**LuAl3O6 (R3) and its band gap: a scan of biaxial strain in the (11-20) plane**

The aim is to find the biaxial strain in the (11-20) plane at which the band gap of LuAl3O6 (R3) reaches 4.82 eV, to within 0.01 eV. This is determined from calculations with PBE in GPAW 26.7.0. Calculations are available only at 0, +0.75, +1.5 and +2.25 %.

A first run at +1.5 % yields 4.68 eV. The value is below the target. One run alone does not indicate the direction, so a second is made at +0.75 %, giving 4.76 eV.

A straight line through the last two runs reaches the target at about +0.19 %. The nearest available setting is 0 %, which gives 4.83 eV. The result is within the tolerance, and no further runs are needed.